### Biaxial strain in the (0001) plane required for a target strain normal to the plane in In4Se3S (P3m1)

The question addressed is at which biaxial strain in the (0001) plane the strain normal to the plane of In4Se3S (P3m1) comes to 1.022 %, within 0.100 %. It is answered with PBE+D3(BJ) calculations in VASP. The available settings are limited to -2, -1, +1 and +2 %.

A first run is made at -1 % and gives 0.664 %. The value obtained so far is too low. Since a crystal that is stretched in a plane usually gets thinner across it, -2 % was run next, and 1.329 % was obtained. Neither -2 % nor -1 % gives a result within the tolerance, although the target of 1.022 % lies between them and no setting exists between the two. The best of them is -2 %, at 1.329 %. A straight line between their results meets 1.022 % at about -1.5 %.